Finding a crystal with a chosen electron affinity among films with (001) faces

Our task is to find, among 12 films with (001) faces, a crystal with an electron affinity of 3.318 eV, within 0.100 eV. Each candidate gets its own r2SCAN calculation in VASP 6.6.1.

Earlier calculations already give the band gap of each candidate, so we list them here.

| candidate | crystal structure | film | band gap (eV) |
|---|---|---|---|
| HfO2(001) | P2_1/c | 7.9 Å | 4.7 |
| MgO(001) | rock salt | 6.3 Å | 4.2 |
| AuO(001) | C2/c | 5.1 Å | 0.3 |
| Si(001) | diamond | 4.1 Å, H-capped | 2.5 |
| SrSnTe2(001) | – | 13 Å, Sn at the surface | 1.0 |
| Ba2PdO3(001) | Immm | 13.2 Å | 0.4 |
| BaBr2(001) | Pnma | 14.8 Å | 5.0 |
| NaCl(001) | rock salt | 8.4 Å | 5.9 |
| Pb2TeSe(001) | C2/m | 21.8 Å | 0.8 |
| MgNb2S4(001) | Pnnm | 8.4 Å | 0.2 |
| InI(001) | Cmcm | 4.7 Å | 2.3 |
| Pb3Se2S(001) | Immm | 12.8 Å | 1.2 |

We lean on a trend from earlier results. In films with (001) faces, the ones with a larger band gap mostly show a smaller electron affinity, and that tells us where to look.

The first candidate is MgNb2S4(001), which gives 4.178 eV.

That lands too high. We choose Pb3Se2S(001), which has a larger band gap of 1.2 eV, and get 3.624 eV.

The linear estimate from our last two results points to a band gap of about 1.8 eV. We take InI(001), nearest at 2.3 eV, and get 3.237 eV.

This crystal meets 3.318 eV, and we need to look no further.